The candidates are 13 crystals of three elements. The goal is a density of 4.935 g/cm³, within 0.200 g/cm³. Each candidate is calculated separately with PBEsol in GPAW.

The mean atomic mass of every candidate is already known and is listed below.

```
candidate	mean atomic mass (u)
Zn2CdO3 (P3m1)	48.5
Na3PS4 (I-43m)	28.5
TaBeSi (P6_3/mmc)	72.7
MgCuSb (half-Heusler)	69.9
HfGaNi (P-62m)	102.3
SrAl2Ga2 (C2/m)	56.2
Si3Ge3C2 (Pmm2)	40.8
Ba2ZrTe4 (I4/mmm)	125.2
Si3Sn2C3 (Cm)	44.7
AlWN2 (P3m1)	59.7
Ca5Ga2As6 (Pbam)	60.7
TiZn2Pd (Heusler)	71.3
Ge3Sn2C (P3m1)	77.9
```

Earlier results for crystals of three elements show that those with a higher mean atomic mass mostly have a higher density. This guides the choice of candidates. The first calculation is for HfGaNi. The density is 11.294 g/cm³. The value is too high. Si3Ge3C2 is calculated next, because its mean atomic mass of 40.8 u is lower. The result is 4.334 g/cm³. The last two results define a straight line in mean atomic mass. This line meets the target near 46.1 u. Si3Sn2C3 is nearest to that, at 44.7 u, and gives 4.903 g/cm³. The target of 4.935 g/cm³ is met by this crystal. The search stops after three runs.